Using MACE-MPA-0 in MACE 0.3.16, we search for the strain along [100] under uniaxial stress that gives YInN2 (C2/m) a mean nearest-neighbour distance of 2.376 Å, within 0.001 Å. Only the settings -2, -1, 0, +1 and +2 % were available for the calculations.

The first run, at 0 %, gives 2.382 Å.

The value so far is too high. Since stretching a crystal usually moves its atoms apart, the next setting should lie on the side that corrects this, so we try −1 %, which gives 2.380 Å.

A straight line through the last two runs reaches the target at about −3.0 %. The nearest available setting is −2 %, which gives 2.376 Å.

With this result inside the tolerance, we can stop the search.